# Matching a target volume per atom within crystals of space group P3m1

We ask which of 13 crystals of space group P3m1 has a volume per atom of 11.31 Å³, within 0.80 Å³, and calculate the volume per atom one candidate at a time with LAK in VASP 6.6.1. For every candidate, we know the mean atomic mass in advance, as the table shows.

```
candidate  mean atomic mass (u)
CdHg2S3                  101.63
AlBPN                     20.69
Si3PbC4                   42.44
ZrTa2SiC4                 66.16
Al2BN3                    17.80
In2AsP                    83.88
Si4GeC                    32.83
Si2PbC3                   49.90
HfTa2SiC4                 77.06
Mn2TeSe                   79.11
InB2PN2                   32.57
Hg2AsCl                  127.89
Al2GaB3N6                 20.01
```

Earlier results for crystals of space group P3m1 show that those with a higher mean atomic mass mostly have a larger volume per atom. This guides the choice of candidates.

Our first calculation, on Mn2TeSe, returns 30.31 Å³. The result exceeds the target. We therefore pick Al2BN3, whose mean atomic mass is lower at 17.80 u, and obtain 9.07 Å³. A linear estimate from the last two results suggests a mean atomic mass of about 24.27 u. Among those left, AlBPN is closest with 20.69 u. Its result is 11.59 Å³. It is the crystal the search is after, so no further candidate is checked.